The question is which of 14 point defects in crystals that contain cobalt has a substitution energy of 0.31 eV, within 0.05 eV. The substitution energy is calculated with PBEsol in the unnamed plane-wave code, one candidate at a time.

Earlier calculations give the change in volume per atom for each candidate, as shown below.

```
candidate,crystal structure,defect,change in volume (%)
Mn2CoIrGe2,P-6m2,"Ru-doped, cell of 36 atoms",-0.483
MnAlCo2,Heusler,"Cu-doped, cell of 32 atoms",0.137
CoNiSi4,P4/nmm,"Ge-doped, cell of 48 atoms",0.525
NbAlCo2,Heusler,"Ge-doped, cell of 32 atoms",0.032
Co3NiSi4,R3,"Pt-doped, cell of 32 atoms",1.918
CoCuSn4,P4/mmm,"Mn-doped, cell of 24 atoms",-0.374
TiCo2,cubic Laves,"Ni-doped, cell of 24 atoms",0.193
In2CoAu2,P3m1,"Li-doped, cell of 30 atoms",-0.774
MnGaCo2,Heusler,"Ni-doped, cell of 32 atoms",0.340
FeCo3Ni3Pt,P-4m2,"Cu-doped, cell of 32 atoms",0.238
Co3NiSi3Ge,R3,"Ga-doped, cell of 32 atoms",-0.072
Co3RuSi4,R3,"Ge-doped, cell of 32 atoms",0.705
FeCoPt2,P4/mmm,"Cu-doped, cell of 32 atoms",-0.119
CoNi3Si8,Cmmm,"Fe-doped, cell of 24 atoms",-0.553
```

In earlier results for point defects in crystals that contain cobalt, the change in volume per atom and the substitution energy mostly rise together, and this relation guided which candidate came next. The initial candidate, Pt-doped Co3NiSi4, has a calculated substitution energy of 0.62 eV. Too high a value calls for a smaller change in volume per atom, so Ge-doped Co3RuSi4, with 0.705 %, follows and gives 0.87 eV. With Ge-doped Co3RuSi4, the result moved away from the target despite the rule of thumb, a sign that the change in volume per atom does not account for everything. As the value is above the target, Cu-doped FeCoPt2 is chosen next for its smaller change in volume per atom of -0.119 %, and it gives 0.48 eV. The straight line connecting the two most recent results reaches the target at a change in volume per atom of about -0.478 %, so Ru-doped Mn2CoIrGe2, with -0.483 %, is calculated next. It gives 0.12 eV. A straight line through the last two results puts the target at a change in volume per atom of about -0.291 %. Of the remaining candidates, Mn-doped CoCuSn4 comes closest with -0.374 %, and it gives 0.34 eV. Its result meets the target of 0.31 eV within the tolerance, which identifies it as the crystal sought.